## ZnCd3S4 (P-43m): adjusting biaxial strain in the (001) plane to reach a chosen mean nearest-neighbour distance

This section searches for the biaxial strain in the (001) plane that brings the mean nearest-neighbour distance of ZnCd3S4 (P-43m) to 2.452 Å, within 0.001 Å. All runs use PET-OMat-S in UPET 0.3.1. Our runs are limited to the settings -1, -0.5, 0, +0.5 and +1 %.

At -1 %, our first run yields 2.446 Å. So far the result is too low. We know that stretching a crystal usually moves its atoms apart. This points to 0 %, which yields 2.452 Å. The result falls within the tolerance, so no further run is needed.